This search asks which of 8 crystals that contain germanium has a band gap of 0.6 eV, within 0.1 eV. We calculate the band gap with LAK in VASP, one candidate at a time. A prior relaxation with PBEsol provides the crystal structures for these calculations.

Each candidate comes with a known mean atomic mass, listed below.

| candidate | mean atomic mass (u) |
|---|---|
| Ge2SiN4 (Cc) | 32.77 |
| Ge5Sn (P2_1) | 80.31 |
| WSiGe (I4mm) | 94.85 |
| Sc2GeTe2Se2 (I-4m2) | 82.24 |
| CoPtSiGe (Pmn2_1) | 88.68 |
| MnFe2CoGe2 (P3m1) | 61.80 |
| SiGeO4 (Cmmm) | 27.45 |
| GeBiSbTe4 (I-4m2) | 130.54 |

The search draws on a trend from earlier results: crystals that contain germanium with a higher mean atomic mass mostly have a smaller band gap.

The first candidate is CoPtSiGe, with a band gap of 0.0 eV. Too low, so we choose Ge5Sn, whose mean atomic mass is lower at 80.31 u. Its result is 0.6 eV. With this result inside the tolerance, the search is complete.